Lattice parameter a of GaAlSb2 (P-4m2) as a function of pressure

At which pressure does the lattice parameter a of GaAlSb2 (P-4m2) reach 4.289 Å, to within 0.006 Å? Calculations with PBEsol in Quantum ESPRESSO 7.5 answer this. Runs are possible only at 0, 2, 4 and 6 GPa.

The first run, at 0 GPa, gives 4.338 Å. So far the result is too high. It is known that pressure usually shortens the lattice parameters. The search therefore moves to 2 GPa, which gives 4.289 Å. This is close enough, and the search ends.